This section locates, by LDA calculations in CP2K 2026.2, the strain along [0001] under uniaxial stress for which the band gap of ScTlMo2O8 (P-3m1) equals 3.538 eV within 0.008 eV. Prior to these calculations, the structures were relaxed with PBEsol. Calculations are available only at -2.4, -1.2, 0, +1.2 and +2.4 %.

Starting at 0 %, we obtain 3.434 eV. A single run leaves the direction open, and the value is below the target. We therefore calculate at +1.2 % as well and obtain 3.520 eV. Since the last step approached the target without reaching it, we go further, to +2.4 %, and obtain 3.540 eV. The result meets the target of 3.538 eV within the tolerance, ending the search after three runs.

All runs are collected in the table below, in the order of execution.

| strain (%) | band gap (eV) |
|---|---|
| 0 | 3.434 |
| 1.2 | 3.520 |
| 2.4 | 3.540 |